# Picking one of the crystals that contain iridium by its formation energy

Our question: which of 10 crystals that contain iridium has a formation energy of −0.47 eV/atom, within 0.04 eV/atom? We calculate the formation energy for one candidate at a time, with r2SCAN+D3(BJ) in the unnamed plane-wave code.

From earlier calculations, we have the following values of mean nearest-neighbour distance.

| candidate | structure | mean nearest-neighbour distance (Å) |
|---|---|---|
| IrO2 | P4_2/mnm | 1.954 |
| IrO2 | Pa-3 | 1.993 |
| CuIr | R-3m | 2.604 |
| CuIr | C2/m | 2.441 |
| IrO2 | fluorite | 2.123 |
| IrO2 | I4_1/amd | 1.973 |
| IrO2 | rutile | 1.954 |
| IrRuO4 | Cmmm | 1.943 |
| NbIr2BiS8 | Pmn2_1 | 2.415 |
| IrBr3 | C2/m | 2.491 |

For crystals that contain iridium, past results show a trend. When the mean nearest-neighbour distance is larger, the formation energy is mostly higher as well. We let this guide the search. The first candidate is IrO2 (Pa-3). Its formation energy comes out at −0.87 eV/atom. Since the value is too low, a crystal with a larger mean nearest-neighbour distance is chosen next. This is IrO2 (fluorite), with 2.123 Å, and it gives −0.49 eV/atom. That is our crystal. In total we made two runs.